The question is at which strain along [100] under uniaxial stress the transverse strain of CuInS2 (P-4m2) reaches 0.3 %, within 0.1 %. Calculations with r2SCAN in the unnamed plane-wave code answer it. The set of accessible settings is limited to -2, -1, +1 and +2 %.

Run 1: −2 %. Result: 0.6 %. The current value is too high. It is known that a crystal that is stretched in one direction usually shrinks across it. The next setting is chosen on that basis. The run uses −1 %. It gives 0.3 %. This matches the target of 0.3 % closely enough. The search ends.